Using Quantum ESPRESSO with PBEsol, we vary the biaxial strain in the (110) plane for Zr2HfNbO8 (P-4m2) until its volume per atom comes to 10.49 Å³, within 0.02 Å³. Runs are possible only at -3, -2, -1 and 0 %, so the answer is limited to these settings.

A first run at -1 % yields 10.66 Å³. So far the result is too high. It is known that stretching a crystal usually gives it more volume. This points to -2 % as the next setting, which yields 10.50 Å³. With this, the target is met and the search is complete.